Matching a target shear modulus within crystals that contain phosphorus

Which of 8 crystals that contain phosphorus has a shear modulus of 28.20 GPa, within 0.40 GPa? The shear modulus is calculated with PET-OMAD-S in UPET, one candidate at a time. Earlier calculations have already determined the volume per atom of each candidate. These values are listed here.

```
candidate           volume per atom (Å³)
Be2Pb2As3P (R3m)                   22.38
GaIn5As3P3 (Cm)                    25.86
Al2InP3 (P3m1)                     22.02
Al4SbAsP2 (I-42m)                  22.98
Li4Zn4As3P (P-43m)                 16.49
Ga6As5P (P3m1)                     22.26
Al4Ga3InAs2P6 (Cm)                 21.52
Ga3InSb3P (R3m)                    27.61
```

For crystals that contain phosphorus, earlier results suggest that a larger volume per atom usually comes with a lower shear modulus, so the choice follows that trend. The calculation for Ga3InSb3P, the first candidate, gives a shear modulus of 25.53 GPa. This is too low, so a crystal with a smaller volume per atom is taken next: Al4SbAsP2, with 22.98 Å³. It gives 36.30 GPa. The last two points, taken on a straight line, give about 26.46 Å³ as the volume per atom for the target. The nearest remaining crystal is GaIn5As3P3, at 25.86 Å³, and it yields 28.47 GPa. The search ends here after three runs: this crystal meets the target.